Out of 10 crystals that contain calcium, one with a band gap of 3.20 eV is sought, within 0.20 eV. Each candidate is calculated in turn with PBEsol in GPAW 26.7.0.

Previous calculations provide the formation energy for all candidates:

| candidate | formation energy (eV/atom) |
|---|---|
| CaBe2Ge2 (P4/nmm) | −0.311 |
| CaHfAl2O6 (R32) | −3.113 |
| Ca3Au8 (Im-3m) | −0.496 |
| SrCaScVO6 (I-4) | −3.013 |
| CaAl2 (cubic Laves) | −0.340 |
| Ca8Bi3AsO2 (Amm2) | −1.609 |
| Ca2TiSnO6 (Fm-3m) | −2.667 |
| CaCdF4 (R-3m) | −3.046 |
| CaZn2 (Imma) | −0.274 |
| Ca4Si5Ge3 (R3m) | −0.437 |

For crystals that contain calcium, earlier results show that the band gap is mostly smaller where the formation energy is higher. This helps in choosing which candidate to try.

CaZn2 is calculated first. The result is 0.00 eV. Too low. The search moves to a lower formation energy and takes Ca2TiSnO6 (−2.667 eV/atom). Its result is 3.26 eV. This is the crystal the search was aiming for.